### Searching crystals of space group Imm2 that contain nitrogen for a given formation energy

Among 11 crystals of space group Imm2 that contain nitrogen, I searched for a formation energy of -0.81 eV/atom within 0.06 eV/atom, running PET-MAD-S 1.6 in UPET 0.3.1 for one candidate at a time.

Known volumes per atom from earlier calculations, per candidate:

<table>
<tr><th>candidate</th><th>volume per atom (Å³)</th></tr>
<tr><td>Al3Ga2P4N</td><td>18.138</td></tr>
<tr><td>Al3P2N</td><td>16.529</td></tr>
<tr><td>In2BAsN2</td><td>14.808</td></tr>
<tr><td>AlIn2SbN2</td><td>18.839</td></tr>
<tr><td>Al2Ga2InN5</td><td>11.742</td></tr>
<tr><td>ZrHf2Nb2N5</td><td>11.456</td></tr>
<tr><td>Ta3WN2</td><td>12.944</td></tr>
<tr><td>B3AsN2</td><td>8.140</td></tr>
<tr><td>ZrHfTi3N5</td><td>10.570</td></tr>
<tr><td>Ga3As2N</td><td>18.319</td></tr>
<tr><td>Hf3Si3N8</td><td>11.120</td></tr>
</table>

In crystals of space group Imm2 that contain nitrogen, the volume per atom and formation energy have mostly moved together in earlier results: a larger volume per atom, a higher formation energy. That is used to pick the next candidate.

1. I started with Ga3As2N. Result: -0.32 eV/atom.
2. Since the value is too high, a smaller volume per atom is needed. In2BAsN2, with 14.808 Å³, gives -0.17 eV/atom.
3. For In2BAsN2 the value moved away from the target. The tendency with volume per atom does not hold here. Since the value is too high, a smaller volume per atom is needed. Hf3Si3N8, with 11.120 Å³, gives -1.28 eV/atom.
4. Linear estimate from the last two points: volume per atom about 12.682 Å³. Nearest candidate left: Ta3WN2 at 12.944 Å³. Result: -0.75 eV/atom.

That is close enough to -0.81 eV/atom to be within the tolerance, so this crystal is the one sought.